The question was at which pressure the elastic constant C12 of ZnO (zinc blende) reaches 131 GPa, to within 2 GPa. I've tried to answer it with PBEsol calculations in VASP 6.6.1. The calculations can only be run at 0, 1.5, 3 and 6 GPa.

I started at 6 GPa, which gave 162 GPa. The first run used a setting at one end of the range, and its result was too high. That leaves only the settings on one side, so I tried 3 GPa next, which gave 148 GPa.

Drawing a straight line through the last two results gives about −0.6 GPa for the target. The closest setting I could use was 0 GPa, and there the result was 132 GPa. That falls within the tolerance, so no further runs were needed.

I've listed every run below in the order it was carried out.

| pressure (GPa) | C12 (GPa) |
|---|---|
| 6 | 162 |
| 3 | 148 |
| 0 | 132 |